### Hunting through crystals of four elements for a target effective electron mass

I had 12 crystals of four elements and wanted one with an effective electron mass of 0.76 mₑ, give or take 0.05 mₑ. Using r2SCAN+D3(BJ)-ATM in the unnamed plane-wave code, I calculated the effective electron mass for one candidate after another. The geometries were relaxed beforehand, using r2SCAN.

The table below lists the band gap for every candidate, taken from earlier calculations.

| candidate | band gap (eV) |
|---|---|
| Ga2SiGeO7 (Cm) | 3.573 |
| Zn4Cd2Te3S3 (Cm) | 1.007 |
| Mg2SiGeN4 (P2_1) | 4.056 |
| ZrHf2SiO8 (R3m) | 2.896 |
| Mg2GeSnO6 (C2/m) | 3.182 |
| Ga2InAg3S6 (C2/m) | 1.398 |
| Al2SiGeO7 (Cm) | 4.551 |
| YScSi2O7 (C2) | 5.294 |
| AlInCu2O4 (P-3m1) | 1.035 |
| Ga6Sb4AsP (Cm) | 0.437 |
| Si2Ge3SnN8 (Pm) | 2.736 |
| Ti2SiGeO8 (Immm) | 1.622 |

Earlier results for crystals of four elements show that those with a larger band gap mostly have a larger effective electron mass, and I used this to guide my choice.

First up is AlInCu2O4, with an effective electron mass of 0.55 mₑ.

That is too low, so next comes a crystal with a larger band gap: Ti2SiGeO8, with 1.622 eV. It gives 0.75 mₑ.

This crystal fits the target of 0.76 mₑ, and I stopped there after two runs.